# Finding the biaxial strain in the (0001) plane that gives SiO2 (P6_222) a chosen strain normal to the plane

The question here is which biaxial strain in the (0001) plane brings the strain normal to the plane of SiO2 (P6_222) to 1.999 %, with a tolerance of 0.400 %. The runs were done with PBEsol in Quantum ESPRESSO. Only the settings -3, -1.5, +1.5 and +3 % are available for runs.

The first run, at −3 %, gives 3.473 %.

The value so far is too high. Since a crystal that is stretched in a plane usually gets thinner across it, the next run uses −1.5 %, which gives 1.768 %.

This meets the target of 1.999 % within the tolerance, so no further runs are needed. In total the search took two runs.

By interpolation, the setting for exactly 1.999 % is about −1.70 %.